For 8 crystals of space group P4/mmm, the effective electron mass is calculated with MS2 in VASP, candidate by candidate, until one reaches 0.33 mₑ within 0.01 mₑ.

The table below collects the band gap of all candidates, as obtained in earlier calculations.

```json
[
  {"candidate": "SrCaSn2O6", "band gap (eV)": 1.967},
  {"candidate": "BaSrHf2O6", "band gap (eV)": 3.897},
  {"candidate": "CaGeSn2O6", "band gap (eV)": 2.455},
  {"candidate": "ScInN2", "band gap (eV)": 0.602},
  {"candidate": "BaCaSn2O6", "band gap (eV)": 1.691},
  {"candidate": "BaSn2PbO6", "band gap (eV)": 1.677},
  {"candidate": "SrHf2PbO6", "band gap (eV)": 3.391},
  {"candidate": "SrCaHf2O6", "band gap (eV)": 3.987}
]
```

Among crystals of space group P4/mmm, a larger band gap mostly goes with a larger effective electron mass, according to earlier results. This guides the choice of candidates.

1. For SrHf2PbO6, the first candidate, the result is 0.79 mₑ.
2. Too high. The next candidate, ScInN2, has a smaller band gap of 0.602 eV and gives 0.11 mₑ.
3. Drawing a straight line through the last two results places the target near a band gap of 1.504 eV. Next is BaSn2PbO6 (1.677 eV), which gives 0.25 mₑ.
4. From the last two results, a linear estimate puts the target at about 2.291 eV in band gap. Among those left, CaGeSn2O6 is nearest at 2.455 eV, and its result is 0.33 mₑ.

The value meets the target 0.33 mₑ within the tolerance, so this crystal is the result of the search.